Aim: find which of 11 crystals that contain selenium has a density of 2.96 g/cm³, within 0.10 g/cm³. The density is calculated with WC in Quantum ESPRESSO 7.5, one candidate at a time.

The candidates, with their known mean atomic mass:

| candidate | structure | mean atomic mass (u) |
|---|---|---|
| Ag2Se | Pn-3m | 98 |
| Zn2TeSe | P3m1 | 84 |
| Cd2TeSe | P-4m2 | 108 |
| Al2Se3 | R-3c | 58 |
| Li2Se | antifluorite | 31 |
| MgSe | NiAs type | 52 |
| MgZnSe2 | P4/mmm | 62 |
| ZnCdSeS | P3m1 | 72 |
| MgSe | zinc blende | 52 |
| ZnSe | zinc blende | 72 |
| SrHfSb2Se2 | P4mm | 111 |

Guide for the search: in earlier results for crystals that contain selenium, the density is mostly higher where the mean atomic mass is higher. Run 1 is for MgSe (NiAs type). It gives 4.20 g/cm³. Above the target. Next candidate: Li2Se, with a lower mean atomic mass of 31 u. Result: 2.93 g/cm³. With 2.93 g/cm³, Li2Se meets the target. The search ends after two runs.